## Selecting crystals that contain titanium by formation energy

This entry seeks, among 13 crystals that contain titanium, one with a formation energy of −3.24 eV/atom, within 0.10 eV/atom. The formation energy is calculated for one candidate at a time with PBEsol in Quantum ESPRESSO 7.5.

The table lists the candidates with their known mean atomic masses.

| candidate | structure | mean atomic mass (u) |
|---|---|---|
| HfTiN2 | P2/m | 64 |
| Ca2TiGeO6 | P4/mmm | 30 |
| Hf2Ti2VN5 | I4/mmm | 57 |
| HfTi3O8 | C222 | 38 |
| TiNi5Si2B | Amm2 | 45 |
| ZrHf2Ti2O10 | R3m | 47 |
| ZrTiTa2Si4 | Pmmm | 77 |
| Ba2TiRuO6 | P4/mmm | 52 |
| Ti7PdSi8 | Pm | 42 |
| Ti2GaN | R3m | 45 |
| TiAlW4 | Cmme | 135 |
| Ti2CoRuSb2 | R3m | 83 |
| Sr2TiCoO6 | P4/mmm | 38 |

In earlier results for crystals that contain titanium, crystals whose mean atomic mass is higher mostly had a higher formation energy. The search follows this rule within the family.

1. The first candidate is Ti2CoRuSb2, with a formation energy of −0.55 eV/atom.
2. Too high a value calls for a lower mean atomic mass. The candidate HfTi3O8, with 38 u, is calculated next and gives −3.26 eV/atom.

This crystal matches the target of −3.24 eV/atom and is the one that was looked for. The search ends after two runs.